**Adjusting biaxial strain in the (001) plane to reach a target density in AlGa3P4 (Amm2)**

For AlGa3P4 (Amm2), the biaxial strain in the (001) plane is varied until the density comes to 3.666 g/cm³ within 0.007 g/cm³, with each run calculated by PET-OMAD-S in UPET. For now, the runs are limited to the settings -2, -1, 0, +1 and +2 %.

The search begins at 0 %, which gives 3.700 g/cm³. Our value at this stage is too high, and stretching a crystal usually lowers its density. The next setting is therefore +1 %, with a result of 3.663 g/cm³. Here the result falls within the tolerance around the target 3.666 g/cm³, and the search ends. An interpolation between the runs gives about +0.92 % for exactly 3.666 g/cm³.